## Finding a crystal with a given substitution energy among selenium-doped crystals that contain phosphorus

Among 13 selenium-doped crystals that contain phosphorus, one with a substitution energy of −0.6 eV to within 0.1 eV was sought. Candidates were calculated one at a time with PET-OMat-S in UPET. Each candidate's distance to the site's neighbours has been obtained in earlier calculations. The values are summarised in the following table.

```
candidate	crystal structure	defect	mean distance to neighbours (Å)
Cs2TiPS	Pmmm	Se-doped, cell of 25 atoms	2.766
In2AsP	Pmn2_1	Se-doped, cell of 32 atoms	2.774
GaIn3As2P2	R3m	Se-doped, cell of 32 atoms	2.705
Mg2PCl	R3m	Se-doped, +1.2% biaxial strain in the (0001) plane, cell of 28 atoms	2.618
LiCrPBr	P3m1	Se-doped, cell of 36 atoms	2.654
CdGeP2	I-42d	Se-doped, cell of 32 atoms	2.657
HfP	P6_3/mmc	Se-doped, cell of 32 atoms	2.686
Ga2BP3	Cc	Se-doped, cell of 36 atoms	2.163
In4As3P	R3m	Se-doped, cell of 32 atoms	2.784
ZnGaPS	R3m	Se-doped, cell of 28 atoms	2.482
Al5In3P8	Cm	Se-doped, cell of 32 atoms	2.607
Al2AsP	P3m1	Se-doped, +1.2% biaxial strain in the (0001) plane, cell of 36 atoms	2.576
GaP	zinc blende	Se-doped, cell of 32 atoms	2.558
```

Earlier results for selenium-doped crystals that contain phosphorus show that those with a larger distance to the site's neighbours mostly have a lower substitution energy. This trend guided the choice of candidates.

The search opens with Se-doped LiCrPBr, whose substitution energy comes out at 0.3 eV.

The value lies above the target. The search therefore moves to Se-doped In4As3P, whose distance to the site's neighbours of 2.784 Å is larger, and obtains −0.5 eV.

Because this result lies within the tolerance, this crystal is the one sought, identified after two runs.